Goal: find, among 11 films that contain silicon, a crystal whose ionisation energy is within 0.1 eV of 4.8 eV. The ionisation energy of each candidate is calculated separately with r2SCAN in VASP. For each candidate, the band gap is known from earlier calculations:

| candidate | crystal structure | film | band gap (eV) |
|---|---|---|---|
| CuSi2N3(110) | Cmc2_1 | 4.7 Å | 3.041 |
| SiGe5(010) | Imm2 | 6.1 Å, H-capped | 1.650 |
| SiGe3(010) | Imm2 | 13.1 Å, H-capped | 0.710 |
| Si3Ge(110) | Cmcm | 12.7 Å, H-capped | 1.122 |
| ZrSiC2(11-20) | R3m | 6.6 Å | 0.929 |
| Ag2HgSiTe4(100) | I-42m | 6.3 Å | 1.207 |
| La3SiI5(001) | P-1 | 9.1 Å | 0.686 |
| LiInSi2O6(001) | C2/c | 10.1 Å | 2.226 |
| SiGe2(100) | C2/m | 11.9 Å, H-capped | 1.218 |
| SiGeSn(11-20) | P3m1 | 8.3 Å, H-capped | 1.291 |
| SnSiO4(010) | P2_12_12 | 7.4 Å | 2.252 |

Within films that contain silicon, earlier results link a larger band gap to a higher ionisation energy in most cases. Candidates are chosen with this in mind.

For SnSiO4(010), the first candidate, the ionisation energy comes out at 7.3 eV.

Above target, so the search moves to La3SiI5(001), with a smaller band gap (0.686 eV), and obtains 4.0 eV.

Joining the last two results by a straight line gives a band gap of roughly 1.066 eV. Among those left, Si3Ge(110) is nearest at 1.122 eV. It yields 4.8 eV.

This crystal fits the requirement within the tolerance, which completes the search after three runs.